### Finding the pressure that gives Ba2SrZr2SnO9 (P3m1) a chosen volume per atom

I want to find the pressure at which Ba2SrZr2SnO9 (P3m1) has a volume per atom of 14.364 Å³, within 0.060 Å³. For this I use PBE in VASP. The runs I have available cover 0, 4, 8, 12 and 16 GPa and nothing in between.

I begin at 0 GPa, which gives 14.777 Å³.

The current result is too high. I use the fact that pressure lowers the volume per atom, so 8 GPa is the natural next step. It gives 14.072 Å³.

The linear estimate from the last two runs is about 4.7 GPa. The nearest setting I can use is 4 GPa, and there I obtain 14.401 Å³.

That meets the target 14.364 Å³ within the tolerance, and I stop.